### Finding the pressure that gives TiAl (P4/mmm) the wanted change in volume per atom

Goal: the pressure that brings the change in volume per atom of TiAl (P4/mmm) to −6.9 %, within 0.4 %. Each run is a calculation with PBEsol in the unnamed plane-wave code. For reference, the settings that can be run are 5, 10, 15 and 20 GPa. Values in between cannot be computed directly.

I start at 15 GPa, which gives −9.7 %. That is lower than wanted. A second run at 5 GPa, to find the direction, gives −3.8 %. From the last two runs, a linear estimate gives 10.3 GPa. The closest setting available is 10 GPa, and it gives −7.0 %. This meets the target of −6.9 % within the tolerance, which ends the search.

The table below lists all runs described above, in the order in which they were made.

<table>
<tr><th>pressure (GPa)</th><th>change in volume (%)</th></tr>
<tr><td>15</td><td>−9.7</td></tr>
<tr><td>5</td><td>−3.8</td></tr>
<tr><td>10</td><td>−7.0</td></tr>
</table>